The question here is which pressure gives Ba2ZrTiSe6 (P-3m1) a density of 6.13 g/cm³, to within 0.02 g/cm³. Calculations with PBEsol, run in VASP 6.6.1, are used to answer it. We can perform runs at 0, 1.5, 3 and 4.5 GPa, but at no other settings.

At 3 GPa, the starting point, the calculation gives 5.99 g/cm³. The value so far is too low. Since pressure raises the density, the next run moves to 4.5 GPa, which gives 6.13 g/cm³. With 6.13 g/cm³, the run at 4.5 GPa meets the target. The answer is therefore 4.5 GPa, found after two runs.